## BiSBr (Pnma): finding the share of Br replaced by Cl that gives the wanted volume per atom

At what share of Br replaced by Cl does the volume per atom of BiSBr (Pnma) reach 26.0 Å³, within 0.1 Å³? We answer this with PBE+D3(BJ) calculations in VASP. Only a fixed set of settings can be run: 0, 25, 50, 75 and 100 %.

The first run, at 75 %, gives 25.7 Å³. This is below the target. One point alone shows no direction, so we add a run at 50 %. It gives 26.0 Å³. That is within the tolerance, so the search stops here.